The task is to find which of 8 crystals of four elements has a volume per atom of 11.52 Å³, to within 0.50 Å³. The volume per atom is calculated for one candidate at a time with MACE-MPA-0 in MACE. The following table gives the known mean atomic mass for every candidate.

```json
[
  {"candidate": "Mg4CdHgAs4 (Pm)", "mean atomic mass (u)": 71},
  {"candidate": "HfSn3Se4S4 (R-3m)", "mean atomic mass (u)": 82},
  {"candidate": "HfTi2IrSi4 (Pm)", "mean atomic mass (u)": 72},
  {"candidate": "BaAl2SnO6 (R32)", "mean atomic mass (u)": 41},
  {"candidate": "LuGaIn2O6 (P-6m2)", "mean atomic mass (u)": 57},
  {"candidate": "CuGe4Te2Se3 (I4mm)", "mean atomic mass (u)": 85},
  {"candidate": "ZnCd2Se2S (I-4m2)", "mean atomic mass (u)": 80},
  {"candidate": "SrCaZn5Ni5 (Cmm2)", "mean atomic mass (u)": 62}
]
```

Past results for crystals of four elements suggest that a higher mean atomic mass mostly means a larger volume per atom, and this is used to guide the search.

We began with ZnCd2Se2S, which gives 26.65 Å³.

The value exceeds the target. We therefore moved to BaAl2SnO6, whose mean atomic mass is lower at 41 u, and obtained 11.63 Å³.

The result lies within tolerance of the target of 11.52 Å³, so the search closes with this crystal.